Using r2SCAN+D3(BJ)-ATM in the unnamed code, I search for the biaxial strain in the (010) plane at which the volume per atom of Li3PO4 (Pnma) equals 9.962 Å³, within 0.020 Å³. The settings at which I am able to carry out runs are 0, +1, +2 and +3 %.

My first run is at 0 %. The result is 9.615 Å³. My result is too low at this point. Since stretching a crystal usually gives it more volume, the next setting should be +2 %. It gives 9.837 Å³. From the last two runs, a straight line suggests about +3.1 %. I take +3 %, the nearest available setting, which gives 9.954 Å³. That is close enough to the target of 9.962 Å³, and I stop after three runs.